### Screening films with (110) faces by ionisation energy

The task is to find, among 11 films with (110) faces, one with an ionisation energy of 7.397 eV within 0.100 eV. Each candidate is calculated in turn with HSE06 in VASP 6.6.1. The crystal structures were relaxed beforehand with another method, LDA.

From earlier calculations, the candidates have the band gaps shown in the table.

| candidate | crystal structure | film | band gap (eV) |
|---|---|---|---|
| CdO(110) | zinc blende | 7.1 Å | 1.74 |
| InAlN2(110) | I-42d | 9.9 Å | 2.23 |
| AlP(110) | zinc blende | 9.6 Å | 1.67 |
| GaSb(110) | zinc blende | 12.8 Å | 1.08 |
| ScInN2(110) | P4/mmm | 4.5 Å | 0.82 |
| TiO2(110) | I4_1/amd | 6.6 Å | 3.73 |
| AlSb(110) | zinc blende | 6.5 Å | 0.31 |
| CdTe(110) | zinc blende | 9.1 Å | 2.31 |
| Zn2Ge2BiAs3(110) | – | 8 Å, Bi at the surface | 0.62 |
| InSb(110) | zinc blende | 6.9 Å | 0.62 |
| LuYN2(110) | P4/mmm | 7.1 Å | 1.23 |

For films with (110) faces, earlier results suggest that a larger band gap mostly comes with a higher ionisation energy. The candidates are picked with this in mind.

1. Candidate one, ScInN2(110), has an ionisation energy of 4.069 eV.
2. Too low. Next is CdTe(110), chosen for its larger band gap of 2.31 eV, and it gives 5.727 eV.
3. To bring the value up, TiO2(110) is taken next, since its band gap is larger (3.73 eV). The result is 7.444 eV.

Here the crystal meets the target of 7.397 eV, and no further candidates need checking.